# Finding the pressure that gives Ga3AsP2 (P3m1) a chosen minimum direct gap

For Ga3AsP2 (P3m1), the aim is a minimum direct gap of 1.60 eV, within 0.01 eV. The pressure is varied, and each setting is calculated with PBE in GPAW. The geometries used here come from an earlier relaxation with PBEsol. Runs can be carried out at 0, 2, 4, 6 and 8 GPa, and at no other setting.

Starting at 0 GPa, the calculation returns 1.30 eV. The opening run, at an outermost setting, returned a value below the target. All remaining candidates lie on one side of it. The search continues with 4 GPa, which gives 1.56 eV. The direction was correct, but the step was too short. The search continues at 6 GPa, which yields 1.62 eV. A linear interpolation between the results for 4 GPa and 6 GPa reaches the target of 1.60 eV at about 5.3 GPa. That point lies between two available settings. Neither of them meets the tolerance. The closest result is 1.62 eV, for 6 GPa.

The following table summarizes every run in chronological order.

```
pressure (GPa)	minimum direct gap (eV)
0	1.30
4	1.56
6	1.62
```